**Progress report: strain along [11-20] under uniaxial stress and the volume per atom of SiGe (R-3m)**

My target is a volume per atom of 22.51 Å³ for SiGe (R-3m), with a tolerance of 0.02 Å³. I vary the strain along [11-20] under uniaxial stress and calculate each setting with PBE in VASP. Runs are possible only at 0, +1, +2 and +3 %, so the answer has to come from these settings.

I started at 0 %, which gives 22.12 Å³.

The value so far was too low. Since stretching a crystal usually gives it more volume, I moved to +2 %, on the side this points to, and obtained 22.39 Å³.

A straight line through the last two runs reaches the target at about +2.9 %. The nearest available setting is +3 %, which gives 22.52 Å³.

Since this is within the tolerance, no further runs were needed.